The aim is to find which of 10 crystals of space group I-4 has a band gap of 2.34 eV, within 0.10 eV. The band gap is calculated with PBE in Quantum ESPRESSO, one candidate at a time. All structures had first been relaxed using LDA, and these calculations start from the relaxed geometries.

Before the search, the mean atomic mass of all candidates is known. The values are given below.

```
candidate   mean atomic mass (u)
Hg2GeSe4                  112.81
ZnAlInS4                   47.92
Sc2CdS4                    47.22
SrTiSnPbO6                 55.74
ZnAlGaS4                   41.48
ZnAlBS4                    33.06
YInAg2Te4                 116.23
Pd3Sb                     110.25
Pd3P                       87.56
ZnAlBiS4                   61.37
```

Earlier results for crystals of space group I-4 show that those with a higher mean atomic mass mostly have a smaller band gap. This guides the choice of candidates.

The calculation for Pd3P, the first candidate, gives 0.00 eV. Because the last result is too low, the search moves to a crystal with a lower mean atomic mass, namely ZnAlGaS4 (41.48 u). The result is 2.99 eV. From the last two results, a linear estimate puts the target at a mean atomic mass of about 51.50 u. The best match among the remaining candidates is ZnAlInS4, with 47.92 u. It gives 2.38 eV. Since this result is within the tolerance of the target value, the search among the candidates is complete.